The task is to find, among 8 crystals of the Cu3Au type, one whose degree of spin polarisation near the Fermi level is 75 % to within 2 %. Each candidate is calculated in turn with r2SCAN in GPAW 26.7.0. Keep in mind that the structures were not relaxed with the same method: the relaxation was done with PBE.

The table below lists the mean atomic mass of each candidate, which is already known.

```
candidate  mean atomic mass (u)
TiAg3                     92.87
Fe3Pd                     68.49
Fe3Ni                     56.56
Ni3Pt                     92.79
VAg3                      93.64
NiPt3                    160.98
FePt3                    160.27
AlNi3                     50.77
```

For crystals of the Cu3Au type, earlier results give a useful rule: the mean atomic mass and the degree of spin polarisation near the Fermi level mostly move in opposite directions, so a higher mean atomic mass points to a lower degree of spin polarisation near the Fermi level. We let this guide the search. The first candidate is Fe3Pd, and its degree of spin polarisation near the Fermi level comes out as 70 %. We fell short, so next comes Fe3Ni, whose mean atomic mass of 56.56 u is lower. Its result is 74 %. This crystal meets the target of 75 % within the tolerance, so it is the one we were looking for. The search took two runs.